Calculations with PBE (GPAW 26.7.0) were used to establish which strain along [001] under uniaxial stress brings the density of NiPd2IrGe2 (P-4m2) to 11.299 g/cm³, with a tolerance of 0.004 g/cm³. Runs are restricted to -1.6, -0.8, 0, +0.8 and +1.6 %.

The first run, at 0 %, gives 11.317 g/cm³. So far the result is too high, and stretching a crystal usually lowers its density. The search therefore moves to +1.6 %, where the value is 11.274 g/cm³. A straight line through the last two runs reaches the target at about +0.67 %. The nearest available setting is +0.8 %, which gives 11.297 g/cm³. This lies within the tolerance, so the search ends here.